For MnFeCo3Ni3 (P-4m2), which pressure gives a mean nearest-neighbour distance of 2.424 Å within 0.002 Å? Calculations with PBEsol in VASP answer this. Results can be obtained only for 0, 3, 6 and 12 GPa.

First run, at 0 GPa: 2.445 Å. Current result: too high. From physics, pressure usually brings the atoms closer together. So the search moves to 3 GPa. Result: 2.434 Å. By a straight line through the last two results, the target lies at about 5.7 GPa. Closest setting: 6 GPa. It gives 2.424 Å. This is within the tolerance. The search ends after three runs.